**Search for the strain along [11-20] under uniaxial stress at which CdCl2 (R-3m) reaches a set uniaxial stress**

At which strain along [11-20] under uniaxial stress does the uniaxial stress of CdCl2 (R-3m) come to 0.4 GPa, within 0.1 GPa? I settle this with PBE+D3(BJ) calculations in SIESTA. I can run the calculations only at the following settings: -2, -1, +1 and +2 %.

Run 1 is at +2 %. It gives 0.8 GPa. So far the value is too high. It is known that more stretching needs more tensile stress. I therefore choose -1 % as the next setting and obtain -0.5 GPa. A straight line through the last two runs reaches the target at about +1.1 %. The nearest available setting is +1 %, which gives 0.4 GPa. That meets the target of 0.4 GPa within the tolerance, and the search ends after three runs.